At which strain along [100] under uniaxial stress does Si3Ge (P2/m) reach a transverse strain of 0.093 %, within 0.020 %? We answer this with PET-OMAD-S calculations in UPET 0.3.1. Only the settings -1, -0.5, +0.5 and +1 % are available for runs.

A first run at +0.5 % returns -0.093 %. So far the result is too low. Given that a crystal that is stretched in one direction usually shrinks across it, -1 % is the natural next step, and it gives 0.197 %. The linear estimate from the last two runs is about -0.46 %. At -0.5 %, the nearest setting available, the result is 0.098 %. The target of 0.093 % is thus met within the tolerance after three runs.